Which of 16 films with (100) faces has a work function of 4.24 eV, within 0.09 eV? The work function is calculated for one candidate at a time, with PBEsol in GPAW.

The table below shows the mean nearest-neighbour distance for each candidate. The values come from earlier calculations.

```
candidate        crystal structure                     film  mean nearest-neighbour distance (Å)
CsMnP(100)                  P4/nmm                    7.6 Å                                2.623
TaNbP2(100)                   Imm2                    5.0 Å                                2.441
LaGa3Cu(100)                  I4mm                    4.2 Å                                2.609
Si2GeC(100)                 Pmn2_1                    5.1 Å                                2.002
Si3Ge2C(100)                 I-4m2                    7.2 Å                                2.141
Al4CuAu(100)                  I422                    6.2 Å                                2.482
Na3In(100)                  I4/mmm                    4.8 Å                                3.252
TaAsP(100)                    C2/m                    8.0 Å                                2.502
NbW(100)                      Cmmm                    8.0 Å                                2.668
AlGa(100)                     Cmmm                   18.2 Å                                2.850
LuNi2B2C(100)               I4/mmm                    3.4 Å                                1.794
PdPtSi2(100)                Pmn2_1                    3.5 Å                                2.411
SrAl4(100)                  I4/mmm                    4.4 Å                                2.815
Rb3In2AuS3(100)                  –  10 Å, In at the surface                                2.817
AlCuRu2(100)                Pmn2_1                    6.5 Å                                2.545
BaMgGe(100)                 P4/nmm                    9.3 Å                                2.935
```

We choose candidates using a trend in earlier results for films with (100) faces. In these, the work function is mostly smaller when the mean nearest-neighbour distance is larger. TaAsP(100) is the first candidate. It gives 4.99 eV. Too high. A crystal with a larger mean nearest-neighbour distance is next. Rb3In2AuS3(100) has 2.817 Å and gives 4.55 eV. Joining the last two results by a straight line points to a mean nearest-neighbour distance near 3.039 Å. BaMgGe(100) is nearest among those left, with 2.935 Å, and gives 2.61 eV. A straight line through the last two points suggests a mean nearest-neighbour distance of about 2.836 Å. The candidate left that comes nearest is AlGa(100), with 2.850 Å. It gives 4.21 eV. The result is close enough to the target of 4.24 eV. This crystal is the answer, found after four runs.